Question: at which share of N replaced by C does the lattice parameter a of Hf4N3 (I4/mmm) reach 6.4036 Å, within 0.0080 Å? The answer is obtained from PET-OMat-S calculations in UPET 0.3.1. Calculations are available only at 0, 33.3, 66.7, 83.3 and 100 %.

At 33.3 %, the calculation yields 6.4472 Å. This is too high. The direction of the dependence is not yet known, so a second run is made at 66.7 %. It gives 6.4985 Å. A straight line through the last two results puts the target near 5 %. At 0 %, the nearest setting available, the value is 6.4035 Å. The deviation from the target 6.4036 Å is within the tolerance, so the search stops here.